We sought the pressure at which the density of AlAs (wurtzite) reaches 5.23 g/cm³, within 0.06 g/cm³. The density was calculated with PBEsol in the unnamed plane-wave code. Only -2, -1, 0, 1.8, 4.2, 9, 18, 30, 45 and 60 GPa are available as settings for the runs.

At 45 GPa, the result is 5.11 g/cm³. The current result is too low. Because pressure raises the density, the search moved to 60 GPa, which gave 5.43 g/cm³. Neither 45 GPa nor 60 GPa gives a result within the tolerance, although the two settings are neighbours and the target of 5.23 g/cm³ lies between their results. The best result is 5.11 g/cm³, for 45 GPa. A straight line through both results reaches the target at roughly 50.6 GPa.